Finding one of the crystals that contain silver with the wanted maximum zone-centre phonon frequency without LO shift

Our aim was to identify, among 9 crystals that contain silver, a crystal with a maximum zone-centre phonon frequency without LO shift of 153.39 cm⁻¹ to within 20.00 cm⁻¹. Each candidate's maximum zone-centre phonon frequency without LO shift was calculated in turn with r2SCAN in VASP.

The following table lists the candidates together with their mean atomic mass, known in advance.

| candidate | structure | mean atomic mass (u) |
|---|---|---|
| Ag3AsO4 | P-43n | 58 |
| AlAgCl4 | P-42c | 46 |
| AgPt3 | Cu3Au type | 173 |
| AgRe | Cmmm | 147 |
| Ag3Au | Cu3Au type | 130 |
| Ca3Ag3BiP2 | P-6 | 79 |
| InAg | C2/m | 111 |
| AgI | rock salt | 117 |
| CoAgO2 | R-3m | 50 |

Within crystals that contain silver, earlier results show the mean atomic mass and the maximum zone-centre phonon frequency without LO shift moving in opposite directions for the most part, with a higher mean atomic mass mostly meaning a lower maximum zone-centre phonon frequency without LO shift, and this informed the order of the search. The search opened with Ca3Ag3BiP2, which gave 233.75 cm⁻¹. That was higher than wanted, so the search continued with InAg, which has a higher mean atomic mass at 111 u. Its result was 156.10 cm⁻¹. The search therefore stopped with this crystal as the one being looked for.